Here is our question. Which of 15 crystals of three elements has a net spin moment per atom of 0.761 μB, within 0.070 μB? We calculate the net spin moment per atom for one candidate at a time, using vdW-DF-cx in SIESTA. Keep in mind how the structures were prepared. They were relaxed earlier with PBEsol.

The next table shows one known value per candidate. It is the density of states near the Fermi level, taken from earlier calculations.

| candidate | structure | DOS within 0.2 eV of the Fermi level (states/eV per atom) |
|---|---|---|
| GaFe2Au | P4/mmm | 0.751 |
| Fe2TeSe | Pmmn | 1.031 |
| Co2NiRh | P3m1 | 1.176 |
| Fe2Co2Ni | I4mm | 1.266 |
| CaTi3O6 | P4/mmm | 0.383 |
| CoNiPt | Imm2 | 0.954 |
| Fe2CoNi | R-3m | 1.413 |
| Co3Au3Sn2 | R-3m | 0.938 |
| Fe6PdPt | P4/mmm | 1.119 |
| BaTi3O6 | P4/mmm | 0.397 |
| Mn2Fe2Ni | I4mm | 1.546 |
| GaFe2Sb | Pmn2_1 | 0.633 |
| Mn2FeNi3 | Pmmm | 1.246 |
| Mn2CoGe | F-43m | 0.832 |
| Fe6AgPt | P4/mmm | 1.042 |

We can use earlier results for crystals of three elements. In these, a higher density of states near the Fermi level usually comes with a larger net spin moment per atom. So the density of states near the Fermi level helps us choose.

The search starts at CoNiPt. There the net spin moment per atom is 0.938 μB.

The result is above what we want. We turn to Mn2CoGe, which has a lower density of states near the Fermi level of 0.832 states/eV per atom. Its calculation gives 0.750 μB.

This crystal is the one we wanted. The search ends after two runs.